Let's find a crystal among 16 crystals that contain sodium whose band gap is 5.4 eV, within 0.2 eV. We run FLEUR MaX-R8.1 with PBE on one candidate at a time. These calculations use structures that were relaxed with a different method, r2SCAN.

To guide the choice we have the mean atomic mass for all candidates, as listed here.

```
candidate         structure  mean atomic mass (u)
NaLaSn2O6             Fm-3m                 49.53
Na2Se          antifluorite                 41.65
NaLi3Cl4              Pm-3m                 23.20
NaCl              rock salt                 29.22
NaAg3H4                Pmmm                 43.83
Na3LiCl4              Pm-3m                 27.21
NaS               CsCl type                 27.52
Rb3NaH4                Pmmm                 35.43
NaAsSe2                R-3m                 63.96
NaZnSb               P4/nmm                 70.04
NaAlAg3              P6/mmm                 74.72
RbNaH2               P4/mmm                 27.62
Na2HgO2              I4/mmm                 55.71
NaHgCl3    cubic perovskite                 65.99
Na3Sb                 Fm-3m                 47.68
NaBiF4                 R-3m                 51.33
```

For crystals that contain sodium, earlier results suggest that a higher mean atomic mass mostly goes with a smaller band gap. That tells us which candidate to try.

We begin with Na3Sb. The calculation gives 0.5 eV. With the value below the target, NaLi3Cl4 is tried next for its lower mean atomic mass of 23.20 u. The result is 6.0 eV. A straight line through the last two results puts the target at a mean atomic mass of about 25.87 u. Of the crystals left, Na3LiCl4 comes closest with 27.21 u, and it gives 5.4 eV. So this crystal is the one we wanted, and we are done.